Dependence of the uniaxial stress of KZnF3 (cubic perovskite) on strain along [001] under uniaxial stress

The strain along [001] under uniaxial stress required for KZnF3 (cubic perovskite) to have a uniaxial stress of 2.00 GPa, within a tolerance of 0.20 GPa, is found through a series of PBEsol calculations in VASP. Runs can be carried out at -2, -1, +1 and +2 %, and at no other setting.

A first calculation at -1 % yields -1.15 GPa. Physical reasoning fixes the next step. The present value is too low, and more stretching needs more tensile stress, so the search continues with +2 %, giving 2.00 GPa. The run at +2 % gives 2.00 GPa, which meets the target of 2.00 GPa. The search required two runs.